Our question is which of 11 crystals of space group Cm has a mean nearest-neighbour distance of 1.9329 Å, allowing a tolerance of 0.0300 Å. We calculate the mean nearest-neighbour distance with PBE in the unnamed plane-wave code, one candidate after another. For each candidate the mean atomic mass is known in advance, as the following table shows.

| candidate | mean atomic mass (u) |
|---|---|
| Al3GaIn2P6 | 47.2 |
| Bi2SbAs3 | 127.4 |
| ScAlIn2N4 | 44.7 |
| In4As2PN | 81.8 |
| Al2InSb3 | 89.0 |
| Si2GeSn2C3 | 50.3 |
| Zn2Al3GaO8 | 29.2 |
| ScAlIn4N6 | 51.3 |
| In2Te2S | 103.4 |
| Al5Cu3Rh2 | 53.1 |
| Ga3InP4 | 56.0 |

A helpful pattern comes from earlier results for crystals of space group Cm: when the mean atomic mass is higher, the mean nearest-neighbour distance is mostly larger too. We use this to decide where to look.

Our first choice is ScAlIn4N6. Its mean nearest-neighbour distance turns out to be 2.0748 Å. This is too high, so we next try a crystal with a lower mean atomic mass: ScAlIn2N4, whose mean atomic mass is 44.7 u. It gives 2.0199 Å. A linear estimate from the last two results gives a mean atomic mass of about 34.2 u. The closest remaining candidate is Zn2Al3GaO8, at 29.2 u. The result is 1.9187 Å. With this result we have found the crystal we were after, and no further calculations are needed. In total, the search for 1.9329 Å took three runs.